To identify which of 9 crystals that contain lanthanum has a band gap of 6.5 eV within 0.1 eV, we compute the band gap of individual candidates sequentially with PBE0@PBE in GPAW 26.7.0. The crystal structures were relaxed beforehand with PBEsol.

For every candidate, the mean atomic mass is available beforehand and is summarized in the table.

```
candidate          mean atomic mass (u)
La2O3 (P-3m1)                     65.16
LaBrCl2 (Pm)                      72.43
KLaZr2O6 (P4/mmm)                 45.64
LaTlAsCl (R3m)                   113.42
LaLuAl2O6 (I-42m)                 46.38
LaP3O9 (C222_1)                   28.91
LaMg2Te3F (P-6m2)                 84.19
La3YO6 (P3m1)                     60.16
La2SO2 (P-3m1)                    68.38
```

As earlier results for crystals that contain lanthanum show, candidates whose mean atomic mass is higher usually have a band gap that is smaller. The search is steered by this trend. Calculation of the band gap of LaTlAsCl, the first candidate, gives 3.2 eV. With the result too low, La2O3 is selected for its lower mean atomic mass (65.16 u). Its calculated value is 6.5 eV. This identifies the crystal sought, and no further candidates need to be examined.